### HfSeS (P3m1): finding the biaxial strain in the (0001) plane that gives a chosen volume per atom

For HfSeS (P3m1), the volume per atom depends on the biaxial strain in the (0001) plane. Runs with PBE+D3(BJ) in VASP are used to find where it equals 23.25 Å³, within 0.04 Å³. Calculations can be run only at the settings -1, -0.5, 0, +0.5 and +1 %.

Starting at −1 %, we obtain 22.49 Å³. The current value is too low. Since stretching a crystal usually gives it more volume, the setting should move accordingly. The next run uses 0 %. Its value is 22.86 Å³. A linear estimate from the last two runs puts the target near +1.05 %. We run at +1 %, the closest available setting, and obtain 23.23 Å³. The tolerance is satisfied. The search therefore ends.